# A search over crystals of space group R3 for a chosen value of band gap

The question is which of 12 crystals of space group R3 reaches a band gap of 0.69 eV, within 0.10 eV. We answer it by calculating one candidate after the other with PBEsol in VASP 6.6.1. For each candidate, the table lists the formation energy from earlier calculations.

| candidate | formation energy (eV/atom) |
|---|---|
| MgTiZnSnO6 | -2.33 |
| Li2TaAsO6 | -2.19 |
| Si2SnPbS6 | -0.41 |
| ScBN2 | -1.16 |
| MgIn2GeO6 | -1.94 |
| Co7NiSi8 | -0.72 |
| Ta5NbN6 | -0.91 |
| Li2TaOsS6 | -0.67 |
| TiAlGa2O6 | -2.44 |
| MgZn3Si2Sn2O12 | -2.06 |
| Y3Sc2In3O12 | -2.89 |
| Ru4Ge3Pb | -0.03 |

Among crystals of space group R3, a higher formation energy has mostly gone together with a smaller band gap in earlier results, and this guides our choice.

1. Starting with MgZn3Si2Sn2O12, we obtain 2.56 eV.
2. Since we are above the target, we choose a crystal with a higher formation energy. Co7NiSi8, at -0.72 eV/atom, gives 0.00 eV.
3. The last two results, joined by a straight line, reach the target at a formation energy of roughly -1.08 eV/atom. ScBN2, with -1.16 eV/atom, is the nearest candidate left, and its result is 0.65 eV.

This crystal meets the requirement, which completes the search.